# Choice of strain along [11-20] under uniaxial stress for a target uniaxial stress in MgZnO2 (P3m1)

I ask at which strain along [11-20] under uniaxial stress the uniaxial stress of MgZnO2 (P3m1) reaches -4.2 GPa, within 0.4 GPa, and answer it with MACE-MPA-0 calculations in MACE 0.3.16. I can only run calculations at the following settings: -3, -1.5, +1.5 and +3 %.

The first run, at -1.5 %, gives -1.9 GPa. I next try -3 %, because the current value is too high and more stretching needs more tensile stress. The run gives -4.0 GPa. The result falls inside the tolerance, and I stop the search at this point.